GaP (zinc blende): thickness of a film with (110) faces required for a given ionisation energy

The thickness of a film with (110) faces is sought at which GaP (zinc blende) has an ionisation energy of 5.580 eV (tolerance 0.010 eV). Runs are done with PBEsol in ABINIT 10.8.3. No settings other than 3.8, 5.8, 7.7 and 9.6 Å can be run.

The first run, at 9.6 Å, gives 5.325 eV. With 7.7 Å, the next run gives 5.369 eV. This follows from the first run, which used the outermost setting and returned a value that was too low, so only one side of the range was left to search. The last step went the right way but not far enough. The next run, at 3.8 Å, gives 5.587 eV. The search ends here, since the result is close enough to the target. Total: three runs.